# In2Ag3Au (P-6m2): finding the biaxial strain in the (0001) plane that gives a chosen mean nearest-neighbour distance

For In2Ag3Au (P-6m2) I wanted the biaxial strain in the (0001) plane at which the mean nearest-neighbour distance reaches 2.8052 Å, within 0.0020 Å. I searched for it with PBEsol calculations in GPAW. Runs can be done at 0, +1.2, +2.4 and +3.6 % and at no other setting.

I began with a run at 0 % and got 2.7630 Å. At this point the result was too low. It is known that stretching a crystal usually moves its atoms apart, and that told me which side to search on. The next setting was +2.4 %, with a result of 2.7965 Å.

The last step went the right way but not far enough, so I went on to +3.6 %. It gave 2.8038 Å. Since this lies within the tolerance, no further runs were needed. The search took three runs in total.